The question is at which biaxial strain in the (0001) plane the density of MnNi (R-3m) reaches 9.8 g/cm³, within 0.1 g/cm³. Calculations with LDA in VASP answer it. Runs are available only at -3, -1.5, 0, +1.5 and +3 %.

Run one is at 0 % and gives 9.4 g/cm³. So far the result is too low. Because stretching a crystal usually lowers its density, the search moved to -3 %. That run gave 9.8 g/cm³. No further runs are needed. The tolerance is met.